We search 12 films with (010) faces for an ionisation energy of 8.18 eV, within 0.06 eV, calculating one candidate after another with r2SCAN+D3(BJ) in VASP. The crystal structures were relaxed beforehand with r2SCAN, a different method from the one used here. Earlier calculations give the band gap of each candidate. The table below lists them.

| candidate | crystal structure | film | band gap (eV) |
|---|---|---|---|
| Al3SbPN(010) | Cm | 7.3 Å | 1.429 |
| BiSeI(010) | Pnma | 6.3 Å | 1.644 |
| SiGe3(010) | Imm2 | 19.6 Å, H-capped | 0.594 |
| Al3GaIn2As3P3(010) | Cm | 18.2 Å | 1.451 |
| Al5SbAs3P(010) | Cm | 8.1 Å | 1.488 |
| NaHO(010) | P2_1/m | 5.1 Å | 3.086 |
| Ga3AlN4(010) | Cm | 7.9 Å | 2.326 |
| Na3BiO4(010) | P2/c | 13.4 Å | 1.453 |
| CaCl2(010) | Pnnm | 13.0 Å | 5.920 |
| AlIn2P3(010) | Cc | 10.5 Å | 1.867 |
| GaIn2SbAs2(010) | Imm2 | 19.3 Å | 0.641 |
| AlIn2Sb2As(010) | Imm2 | 19.8 Å | 0.679 |

For films with (010) faces, earlier results point to a pattern: when the band gap is larger, the ionisation energy is mostly higher as well. We choose candidates with that in mind.

Starting with AlIn2Sb2As(010), we get 4.78 eV. Since that is too low, we choose CaCl2(010), with a larger band gap of 5.920 eV, and obtain 8.14 eV. This is the crystal we were after, found after two runs.